Here the task is to find the biaxial strain in the (001) plane that brings the volume per atom of TlCu2Te2 (I4/mmm) to 25.63 Å³, with a tolerance of 0.02 Å³. The runs are done with PBE in VASP 6.6.1. My calculations are limited to the following settings: -0.5, 0, +0.5 and +1 %.

My first calculation is at +1 %. It gives 25.77 Å³. I have a value that is too high. Because stretching a crystal usually gives it more volume, the next setting to try is +0.5 %, and it yields 25.63 Å³. That meets the target: at +0.5 % the value is 25.63 Å³, and it took two runs.